### The pressure needed for a given mean nearest-neighbour distance of Ni3Cu3Sn2 (R3m)

Here I looked for the pressure that gives Ni3Cu3Sn2 (R3m) a mean nearest-neighbour distance of 2.512 Å, allowing a deviation of 0.004 Å. All runs used PBEsol in the unnamed code. One thing to be aware of is that the setting cannot be varied freely. Runs are possible at 0, 5, 10 and 20 GPa and at no other values.

The first run, at 0 GPa, gives 2.557 Å. The current result is too high, and pressure usually brings the atoms closer together. Putting those two together, the next setting to try was 10 GPa. It gave 2.512 Å. This is close enough to the target of 2.512 Å, and the search ends after two runs.